LDA calculations in SIESTA, one candidate at a time, are used to find which of 14 crystals of space group P4/mmm has an effective electron mass of 0.12 mₑ to within 0.01 mₑ. Known band gaps of the candidates, from earlier calculations:

| candidate | band gap (eV) |
|---|---|
| MgCdF4 | 3.8 |
| Li5InTeN2 | 0.5 |
| Sr2LiAuO4 | 1.2 |
| RbNaPb2Br6 | 1.2 |
| Ba2HfGeO6 | 1.5 |
| CaMgSe2 | 1.3 |
| Li5GaTeN2 | 0.5 |
| ZrPbSeO2 | 1.0 |
| SrCaSn2O6 | 1.4 |
| BaSrHf2O6 | 3.5 |
| BaHfAl2O6 | 2.0 |
| BaSrZr2O6 | 3.1 |
| SrCaZr2O6 | 3.2 |
| Li5AlTeN2 | 0.5 |

Earlier results for crystals of space group P4/mmm show that those with a larger band gap mostly have a larger effective electron mass. This guides the choice of the next candidate. Starting with SrCaSn2O6: 0.20 mₑ. The result is too high. Moving to a smaller band gap, ZrPbSeO2 at 1.0 eV gives 0.12 mₑ. This crystal matches the target within the tolerance, which ends the search after two runs.